The target is a formation energy of -1.7840 eV/atom, with a tolerance of 0.0600 eV/atom. The candidates are 9 crystals that contain zinc. The formation energy comes from SevenNet-0 calculations in SevenNet, one crystal at a time. Below is the volume per atom for every candidate. These values were calculated earlier.

```
candidate     structure  volume per atom (Å³)
ZnAg2GeSe2S2       Fmm2                23.938
Zn4TeSe3          P-43m                25.081
MgHf2ZnO6            R3                11.786
Zn2SiSnO6        P2_1/c                 9.946
ZnGeAs2           I-42d                23.545
ZnCdCu2F8          Cmme                12.034
BaZnNF           P4/nmm                16.785
La2ZnSi3Ge3        Amm2                21.255
MgZnNF            P-6m2                12.434
```

Earlier results for crystals that contain zinc show that a larger volume per atom mostly goes with a higher formation energy. This guides the choice of candidates. The search starts with ZnAg2GeSe2S2. The result is -0.3466 eV/atom. This is too high. A crystal with a smaller volume per atom is next: MgZnNF, with 12.434 Å³. It gives -1.2343 eV/atom. The result is above the target. The next candidate should have a smaller volume per atom. Zn2SiSnO6, at 9.946 Å³, gives -1.7615 eV/atom. The crystal meets the target. No further candidates are needed.